# Finding the biaxial strain in the (10-10) plane at which ZnAlAsS (R3m) reaches a target density

For ZnAlAsS (R3m), we look for the biaxial strain in the (10-10) plane that brings the density to 3.77 g/cm³, within 0.01 g/cm³. The runs are done with PET-MAD-S 1.6 in UPET. Runs can only be done at 0, +1, +2 and +3 %. Nothing in between is available.

Starting at 0 %, the calculation returns 3.87 g/cm³.

We know that stretching a crystal usually lowers its density. With the value so far too high, the next setting to try is +2 %. It gives 3.77 g/cm³.

The target of 3.77 g/cm³ is met within the tolerance, and the search finishes after two runs.